## How the biaxial strain in the (11-20) plane can bring Si4SnC5 (P3m1) to a wanted density

Using GPAW with PBE, runs at several settings were made to find the biaxial strain in the (11-20) plane at which the density of Si4SnC5 (P3m1) is 4.118 g/cm³, within 0.005 g/cm³. Only the settings 0, +0.5, +1 and +1.5 % were available for the runs.

Starting at 0 %, the calculation returns 4.152 g/cm³.
Physics gives a clear hint here: stretching a crystal usually lowers its density. With the value too high, the next setting to try was +0.5 %, and it produced 4.118 g/cm³.
This is close enough to the target of 4.118 g/cm³, so the search ended after two runs.